Our target is a density of states near the Fermi level of 0.11 states/eV per atom, within 0.02 states/eV per atom, among 11 crystals that contain sulfur. Candidates are calculated one at a time with RPBE in GPAW. The crystal structures had been relaxed with rev-vdW-DF2 before these calculations.

We start from the mean atomic mass, known in advance for all candidates:

```
candidate         mean atomic mass (u)
PdReSe2S2 (P3m1)                    86
CuReSe2S2 (P3m1)                    79
NbWS4 (Cm)                          67
TaMoSeS3 (P3m1)                     75
ReSnSeS3 (P3m1)                     80
CuGeSeS (Pmn2_1)                    62
RePbSe2S2 (P3m1)                   103
MnGeSeS (Pmn2_1)                    60
ReSnS4 (P3m1)                       72
CrPtS4 (P2/m)                       63
VPtS4 (P2/m)                        62
```

Earlier results for crystals that contain sulfur show that those with a higher mean atomic mass mostly have a higher density of states near the Fermi level, and we use this to guide the choice among them. First in line is CuReSe2S2. Its density of states near the Fermi level is 0.86 states/eV per atom. The value lies above the target, so we move to MnGeSeS, whose lower mean atomic mass of 60 u should help. It gives 0.12 states/eV per atom. The result falls within the tolerance, so this is the crystal the search was after.